## Search over strain along [001] under uniaxial stress for a chosen density of states near the Fermi level of TiMoSi2 (P2_1/m)

For TiMoSi2 (P2_1/m), the strain along [001] under uniaxial stress is varied until the density of states near the Fermi level reaches 0.50 states/eV per atom within 0.01 states/eV per atom. Each run is a PBEsol calculation in VASP. At present, the runs are limited to -3.6, -2.4, -1.2 and 0 %.

Starting at 0 % gives a value of 0.55 states/eV per atom. With the first run at an extreme setting and a result above the target, there is no room to go further out. The search continues with −1.2 % and obtains 0.50 states/eV per atom. Since this lies within the tolerance of the target, no further runs are needed.